**Which of the films that contain zirconium reaches the wanted density of states near the Fermi level**

The aim is to find, among 10 films that contain zirconium, one with a density of states near the Fermi level of 1.29 states/eV per atom, within 0.04 states/eV per atom. Candidates are calculated one after another with PBE in VASP 6.6.1.

The table below gives the mean nearest-neighbour distance of every candidate, taken from earlier calculations.

```
candidate        crystal structure                     film  mean nearest-neighbour distance (Å)
Zr2Al3Ir3(100)                   –   8 Å, Ir at the surface                                2.561
ZrTa(0001)                       –   8 Å, Ta at the surface                                2.817
Zr2Ni(101)                  I4/mcm                    6.1 Å                                2.618
Zr3TiN2(010)                  Amm2                   11.5 Å                                2.178
ZrHfNiP(010)                P2_1/m                    7.2 Å                                2.450
Zr2CuOs(110)                P4/mmm                    9.2 Å                                2.740
ZrTa2C3(001)                     –  13 Å, Zr at the surface                                2.236
ZrSi(010)                     Pnma                    7.6 Å                                2.557
ZrHfGe2(100)                  Pmmn                    4.0 Å                                2.760
ZrHf2CN2(10-10)              P-3m1                   11.3 Å                                2.178
```

The search relies on a trend seen in earlier results for films that contain zirconium. Those with a larger mean nearest-neighbour distance mostly have a higher density of states near the Fermi level. ZrTa2C3(001) is calculated first. The result is 0.30 states/eV per atom. The value lies below the target, so the next candidate needs a larger mean nearest-neighbour distance. ZrTa(0001), with 2.817 Å, gives 1.64 states/eV per atom. The last two results, on a straight line, point to a mean nearest-neighbour distance of about 2.665 Å. Among those left, Zr2Ni(101) is closest with 2.618 Å. Its result is 1.27 states/eV per atom. This crystal meets the target, which ends the search after three runs.